This entry follows a search through 12 crystals of three elements for a maximum zone-centre phonon frequency without LO shift of 196.97 cm⁻¹, within 30.00 cm⁻¹. Each candidate is calculated in turn with HSE06, using the unnamed plane-wave code. Here is the mean nearest-neighbour distance for each candidate, taken from earlier calculations.

| candidate | mean nearest-neighbour distance (Å) |
|---|---|
| InNiSn (half-Heusler) | 2.667 |
| NiAu2Sn (P4/mmm) | 2.789 |
| MgSb2O6 (C2/m) | 1.929 |
| HfZnN2 (P3m1) | 2.034 |
| BaZn2Ni (R3m) | 2.658 |
| Sc3ZnO (Pm-3m) | 2.357 |
| V6SnPb (Pm-3) | 2.524 |
| Sc4GaN5 (R-3m) | 2.210 |
| Zn2AlCu5 (I4/mmm) | 2.587 |
| GePbP2 (I-42d) | 2.479 |
| AlWO4 (C2/m) | 1.897 |
| Mg4TeSe3 (Pm-3m) | 2.799 |

For crystals of three elements, earlier results point to a rule: a larger mean nearest-neighbour distance usually means a lower maximum zone-centre phonon frequency without LO shift. That guides the choice of candidates. The search begins with NiAu2Sn, at 156.15 cm⁻¹. The result is below the target, so the next candidate should have a smaller mean nearest-neighbour distance. InNiSn, with 2.667 Å, comes out at 179.06 cm⁻¹. This crystal is the one we were after, and the search ends.